Among 12 crystals of space group R3m that contain tellurium, we look for one with a volume per atom of 34.3 Å³ ± 0.5 Å³. Candidates are calculated one by one with vdW-DF-cx in SIESTA.

The mean atomic mass of each candidate is known in advance and given below.

\begin{tabular}{lr}
\hline
candidate & mean atomic mass (u) \\
\hline
Sb2Te2Se & 115.5 \\
CaZnTeSe & 78.0 \\
MgCdTe2 & 98.0 \\
GeTe & 100.1 \\
In3SbTe6 & 123.2 \\
CuGeAsTe & 84.7 \\
ZnBe3Te2S2 & 51.5 \\
MoTeS & 85.2 \\
Ge2BiSbTe5 & 123.8 \\
GeSb2Te3Se & 111.1 \\
Bi3SbTe6 & 151.4 \\
SnBiSbTe4 & 137.1 \\
\hline
\end{tabular}

Among crystals of space group R3m that contain tellurium, a higher mean atomic mass has mostly gone with a larger volume per atom in earlier results, and the search uses this.

The search starts with Ge2BiSbTe5, which yields 31.6 Å³. The last result is below the target, so SnBiSbTe4 follows, whose mean atomic mass of 137.1 u is higher. It yields 33.3 Å³. A straight line through the last two results puts the target at a mean atomic mass of about 144.9 u. Of the remaining candidates, Bi3SbTe6 comes nearest (151.4 u) and gives 34.3 Å³. This crystal is the one that was looked for, so the search ends after three runs.